### Which of the crystals that contain oxygen has the wanted density

The search covers 11 crystals that contain oxygen. The goal is a density of 3.720 g/cm³, within 0.200 g/cm³. Each candidate is calculated in turn with PBEsol in VASP. The mean atomic mass of each candidate is already known:

| candidate | structure | mean atomic mass (u) |
|---|---|---|
| MgZn3O4 | P3m1 | 35.6 |
| Li2CuAuO2 | Fmmm | 51.1 |
| PbTiO3 | cubic perovskite | 60.6 |
| Ba2NbFeO6 | I4/mmm | 51.9 |
| Mg5HgO6 | P-6m2 | 34.8 |
| Li2Ni3SbO8 | R-3m | 31.4 |
| CuSiO3 | R32 | 27.9 |
| ZnCdGe4O10 | Amm2 | 39.3 |
| CsReO4 | I4_1/amd | 63.9 |
| ZrHfRuPb3O9 | P3m1 | 75.8 |
| SiC2O6 | C222 | 16.5 |

Among crystals that contain oxygen, those with a higher mean atomic mass mostly have a higher density. Earlier results show this. The search uses it. The first calculation, for Li2CuAuO2, gives 7.009 g/cm³. The result is above the target, so a crystal with a lower mean atomic mass comes next. This is SiC2O6, with 16.5 u. Its result is 2.770 g/cm³. By a straight line through the last two results, the target lies near a mean atomic mass of 24.3 u. CuSiO3 comes closest among the rest (27.9 u) and gives 5.300 g/cm³. The expected range for the mean atomic mass is 16.5 u to 27.9 u. It follows from the results so far and the rule that guided the search. No untried candidate lies inside it. The closest result was SiC2O6's, at 2.770 g/cm³. The search ends here.